The target was a density of 4.8 g/cm³, within 0.2 g/cm³, for Ti (fcc), to be reached by choosing the share of Ti replaced by Ni. The calculations were done with PBEsol in GPAW. Only 0, 25, 50, 75 and 100 % were available as settings for the runs.

The starting point was 50 %, where the value came out as 6.8 g/cm³. The result lay above the target, and a second point was needed to find the direction. At 0 % the value was 4.8 g/cm³. Since this lay within the tolerance, the search was complete.